I looked among 12 crystals that contain ruthenium for a maximum zone-centre phonon frequency without LO shift of 687.6 cm⁻¹, within 20.0 cm⁻¹. The maximum zone-centre phonon frequency without LO shift was calculated for one candidate after another, with MACE-MPA-0 in MACE.

The table below gives the known mean atomic mass of every candidate.

| candidate | structure | mean atomic mass (u) |
|---|---|---|
| Sr2ScRuO6 | Fm-3m | 41.7 |
| V2RuMo | Heusler | 74.7 |
| La3Ti2RuO9 | P4/mmm | 50.5 |
| Pd2PtRuGe4 | Pm | 99.9 |
| Mn3In2Ru3C2 | P4mm | 72.2 |
| La2ScRuO6 | I4/m | 52.0 |
| Ru8Si7Ge | Cm | 67.4 |
| Ni5Ru2Si2Ge2 | P3m1 | 63.4 |
| Sr2LaRuO6 | R-3 | 51.1 |
| Fe3RuW2 | Ama2 | 106.0 |
| NiRu3 | Pmm2 | 90.5 |
| RuO2 | rutile | 44.4 |

I relied on a trend seen in earlier results for crystals that contain ruthenium: where the mean atomic mass is higher, the maximum zone-centre phonon frequency without LO shift mostly falls.

I started with Sr2ScRuO6, which gives 779.4 cm⁻¹. Too high, so I looked for a higher mean atomic mass and took Sr2LaRuO6 (51.1 u). The result is 690.7 cm⁻¹. This crystal meets the target of 687.6 cm⁻¹, and I ended the search here.